## The mean nearest-neighbour distance of NiPdGe2 (Pmn2_1) as a function of shear strain between [100] and [001]

Using PBEsol in VASP 6.6.1, we look for the shear strain between [100] and [001] at which NiPdGe2 (Pmn2_1) reaches a mean nearest-neighbour distance of 2.398 Å, allowing a deviation of 0.001 Å. Runs exist for 0, +1.8, +3.6 and +5.4 % and for no other settings, so the question has to be answered on this grid.

Our first run is at 0 %. It gives 2.406 Å. Since the first run, made at the end of the range, gave a value that was too high, every setting that could lower it lies on the same side. We take +3.6 % next and find 2.398 Å. The result therefore meets the target of 2.398 Å within the tolerance, and we end the search.